### A survey of crystals that contain iron for a chosen net spin moment per atom

Which of 13 crystals that contain iron has a net spin moment per atom of 1.913 μB, within 0.060 μB? The net spin moment per atom is determined for one candidate at a time with VASP using r2SCAN. All crystals were first relaxed at the PBE level, and these structures were then used throughout. As a starting point, the density of states near the Fermi level of every candidate is available from earlier calculations, and these values are given in the following table.

```
candidate           DOS within 0.2 eV of the Fermi level (states/eV per atom)
KFeSeS (Cc)                                                             0.319
MnFeNi4Pt2 (P-4m2)                                                      0.439
Fe2Co4SiPb (R-3m)                                                       0.472
FePbO2 (P4/mmm)                                                         0.267
SrFeO2 (P4/mmm)                                                         0.278
FeMoB2 (I4_1md)                                                         0.379
Fe2Si (P-3m1)                                                           0.755
Ca2NbFeO6 (P4/mmm)                                                      0.134
VFe2Si (Heusler)                                                        0.741
Mn2Fe3Ni4Pd (P4mm)                                                      0.648
Fe5Pt2Ru (Cmmm)                                                         0.966
MgFeO2 (P4/mmm)                                                         0.276
Fe4CoPt3 (I4/mmm)                                                       0.840
```

The choice of candidates was guided by earlier results for crystals that contain iron, in which a higher density of states near the Fermi level is mostly accompanied by a larger net spin moment per atom.

1. Calculated first, KFeSeS has a net spin moment per atom of 0.750 μB.
2. Because the last value is too low, Fe4CoPt3 is chosen next for its higher density of states near the Fermi level of 0.840 states/eV per atom, yielding 1.891 μB.

As this result meets the target within the tolerance, this crystal is the one being looked for, and the search was complete after two runs.